## Finding the pressure that gives Al5Cu (Pmmn) a target lattice parameter b

Using PET-OMat-S in UPET 0.3.1, the pressure was adjusted from run to run to bring the lattice parameter b of Al5Cu (Pmmn) to 13.9919 Å, within 0.0200 Å. The available settings are limited to 0, 1.5, 3 and 4.5 GPa.

A first calculation at 0 GPa returns 14.2683 Å.

The current value is too high, and pressure usually shortens the lattice parameters. The search therefore continued with 1.5 GPa, which produced 14.1143 Å.

From a linear estimate the target should lie at roughly 2.7 GPa. The run is made at 3 GPa, the closest available setting, and returns 13.9895 Å.

The value is accepted, being within the tolerance, and the search ends.